Finding a crystal with a chosen refractive index among crystals of space group P6_3/mmc

Here we search 13 crystals of space group P6_3/mmc for a refractive index of 2.23 within 0.02. We run PBE calculations in the unnamed code, one candidate after the other.

Earlier calculations provide the minimum direct gap for all candidates, listed here.

```
candidate,minimum direct gap (eV)
CaClF,5.5
GaAgO2,1.7
GaCuO2,1.5
LiGaO2,2.8
YCuO2,2.7
CuScO2,2.4
AgBiO2,1.7
ScAgO2,2.6
AlN,3.3
YAlO3,3.9
AlCuO2,2.6
YAgO2,2.7
LaAgO2,2.9
```

Among crystals of space group P6_3/mmc, a larger minimum direct gap has mostly gone with a lower refractive index in earlier results. This tells us where to look first. Our first calculation is for AgBiO2, with a result of 2.55. To bring the result down, we pick a crystal with a larger minimum direct gap, namely LiGaO2 at 2.8 eV. The calculation gives 1.90. The linear estimate gives a minimum direct gap of about 2.2 eV. The nearest candidate left is CuScO2, whose minimum direct gap is 2.4 eV, and its result is 2.43. The result is above the target, so the next candidate should have a larger minimum direct gap. We take YAgO2, whose minimum direct gap is 2.7 eV, and get 2.22. That is within the tolerance, so this crystal is the one we wanted.